Suppose we need the volume per atom of VWC2 (Pmm2) to be 9.50 Å³, within 0.02 Å³. Calculations with r2SCAN in VASP tell us which biaxial strain in the (100) plane achieves this. Calculations are available only at the following settings: -2.25, -1.5, -0.75 and 0 %.

A first calculation at 0 % yields 9.86 Å³. With the result too high, we can rely on a simple physical fact: stretching a crystal usually gives it more volume. The setting that this suggests next is -1.5 %, and it gives 9.62 Å³.

Following a straight line through the previous two results leads to about -2.25 %, so the next run is at -2.25 %. It gives 9.51 Å³. This is close enough to 9.50 Å³ to end the search, which took three runs in total.